Finding the share of Cs replaced by Rb that gives CsI (CsCl type) a chosen mean nearest-neighbour distance

We want the mean nearest-neighbour distance of CsI (CsCl type) to equal 3.84 Å, within 0.01 Å. The setting we vary is the share of Cs replaced by Rb. Each run is a PET-OMAD-S calculation in UPET. Only the following settings can be chosen for a run: 0, 33.3, 66.7 and 100 %.

At 66.7 %, the first calculation yields 3.79 Å. The value falls short of the target. To learn which way to go, we need another point. At 100 % we obtain 3.77 Å. The result moved in the wrong direction. The next run is on the other side, at 33.3 %. It gives 3.84 Å. The result is close enough to the target of 3.84 Å. We can stop the search now.